### A search of crystals that contain gallium for a given minimum optical phonon frequency

Which of 12 crystals that contain gallium reaches a minimum optical phonon frequency of 52 cm⁻¹, within 3 cm⁻¹? Candidates are calculated one after another with SevenNet-l3i5+D3(BJ) in SevenNet 0.13.0.

The candidates and their volumes per atom, from earlier calculations:

| candidate | structure | volume per atom (Å³) |
|---|---|---|
| ZnGaTlO4 | R3m | 12.573 |
| AlGa2As3N6 | Cm | 13.291 |
| GaInSeS | Pm | 25.677 |
| RbGaH8N4 | P4/n | 10.267 |
| Ga2CS | R3m | 15.745 |
| Ga3InTe4 | P3m1 | 30.985 |
| YGa2InO6 | P-3m1 | 12.178 |
| Zn3AlGaO6 | R3m | 10.996 |
| GaIn5Se6 | Cm | 28.879 |
| GaIn3Se3S | Pm | 27.582 |
| Ga3SeS2 | C2/m | 22.575 |
| GaInO3 | R-3 | 11.410 |

In earlier results for crystals that contain gallium, the volume per atom and the minimum optical phonon frequency mostly move in opposite directions. A candidate with a larger volume per atom is therefore expected to have a lower minimum optical phonon frequency. First run: GaInSeS, giving 16 cm⁻¹. To raise the value, Ga2CS (volume per atom 15.745 Å³, so smaller) is tried: 102 cm⁻¹. The last two results, joined by a straight line, point to a volume per atom of about 21.519 Å³. Next is Ga3SeS2 (22.575 Å³): 52 cm⁻¹. The target is met by Ga3SeS2: 52 cm⁻¹.